For Ge2SnSe3 (C2/m), the aim is a volume per atom of 24.50 Å³ within 0.10 Å³, reached by varying the pressure. The runs use PET-OMat-S in UPET. Runs can be carried out at 0, 1.5, 3 and 6 GPa, and at no other setting.

At 1.5 GPa, the initial run gives 23.73 Å³.
Physical reasoning fixes the next step. The present value is too low, and pressure lowers the volume per atom, so the search continues with 0 GPa, giving 24.47 Å³.
The result therefore matches the target of 24.50 Å³ within the tolerance, and no further runs are needed.